# Which biaxial strain in the (0001) plane gives the target density for ZnBeS2 (P3m1)

Using SIESTA with PBE, I looked for the biaxial strain in the (0001) plane at which the density of ZnBeS2 (P3m1) came to 3.47 g/cm³, allowing a deviation of 0.02 g/cm³. Runs were possible at -3, -1.5, 0, +1.5 and +3 % and at no other settings.

Starting at 0 %, I got 3.32 g/cm³.

The result so far was too low, and stretching a crystal usually lowers its density. That pointed to -1.5 % as the next setting, which gave 3.39 g/cm³.

A linear estimate from the previous two points gave about -3.2 %. I ran the nearest available setting, -3 %, which gave 3.47 g/cm³.

This was within tolerance. The run at -3 % gave 3.47 g/cm³, close enough to 3.47 g/cm³, and the search took three runs.